Goal: one of 10 crystals of space group R3m with an effective hole mass of 1.609 mₑ, within 0.060 mₑ. Candidates are calculated singly with LDA in the unnamed code. The table gives the band gap of each candidate, taken from earlier calculations.

| candidate | band gap (eV) |
|---|---|
| Ga2AsP | 1.0 |
| ScInCdO4 | 1.3 |
| RbLiTaNbO6 | 2.4 |
| Mg3Zn5Te6Se2 | 0.7 |
| Sc3GaInN5 | 1.0 |
| Mg3Cd5Te6Se2 | 0.5 |
| Lu3GaInN5 | 1.0 |
| BaSrZr2O6 | 3.3 |
| YInCdO4 | 1.1 |
| CsLiTaNbO6 | 2.5 |

I choose the next candidate using a trend seen earlier for crystals of space group R3m: where the band gap is larger, the effective hole mass is mostly larger as well.

I start with Mg3Cd5Te6Se2, which gives 0.254 mₑ. Below the target. A crystal with a larger band gap comes next, RbLiTaNbO6 with 2.4 eV, giving 1.564 mₑ. That matches the target of 1.609 mₑ within the tolerance, and I stop after two runs.